**Finding the biaxial strain in the (010) plane that gives Ni2Pd (Immm) a chosen density**

For Ni2Pd (Immm), the density depends on the biaxial strain in the (010) plane. We look for the setting that gives 9.800 g/cm³, within 0.009 g/cm³, using SevenNet-l3i5 in SevenNet. The available settings are limited to -2, -1, 0, +1 and +2 %. Other settings cannot be computed.

A first calculation at 0 % gives 9.883 g/cm³. Here the result is too high. Since stretching a crystal usually lowers its density, we can tell where to look rather than guess. The next run uses +1 %, and it yields 9.842 g/cm³. The last two runs define a straight line. It meets the target at about +2.0 %, so we take the nearest setting, +2 %. The result is 9.806 g/cm³. This is within the tolerance of the target, so the search ends after three runs.